Which of the crystals that contain tin reaches the wanted maximum zone-centre phonon frequency without LO shift

Out of 16 crystals that contain tin, one with a maximum zone-centre phonon frequency without LO shift of 1216 cm⁻¹ is sought, within 40 cm⁻¹. Each candidate is calculated in turn with PET-OMAD-S in UPET 0.3.1.

The mean nearest-neighbour distance of each candidate is known from earlier calculations:

| candidate | mean nearest-neighbour distance (Å) |
|---|---|
| Si5Sn2Pb (Cmm2) | 2.48 |
| Lu2In3Sn3 (Pmm2) | 3.17 |
| SnSb (P4/mmm) | 3.03 |
| HfSnSe4 (I-4) | 2.52 |
| CuAg2Sn (P2_1/m) | 2.74 |
| Al7Sn (P4/mmm) | 2.85 |
| BeSnAs2 (I-42d) | 2.35 |
| Sn2SeS (R-3m) | 2.90 |
| Si5Sn3 (Pmm2) | 2.47 |
| CdSnSe2 (R-3m) | 2.87 |
| ScPd2Sn (Heusler) | 2.81 |
| SrGaSnH (P3m1) | 2.18 |
| Si5Sn3 (C2/c) | 2.44 |
| GeSn (Pmma) | 2.59 |
| MgSn2Br6 (P-31m) | 2.75 |
| GeSnC4 (P3m1) | 1.81 |

For crystals that contain tin, earlier results show that the maximum zone-centre phonon frequency without LO shift is mostly lower where the mean nearest-neighbour distance is larger. This helps in choosing which candidate to try.

For a start, MgSn2Br6 is taken. Its maximum zone-centre phonon frequency without LO shift is 204 cm⁻¹.

That is too low, so the next candidate has a smaller mean nearest-neighbour distance: GeSnC4, with 1.81 Å. It gives 1224 cm⁻¹.

That matches the target of 1216 cm⁻¹, so this is the crystal sought. The search stops here.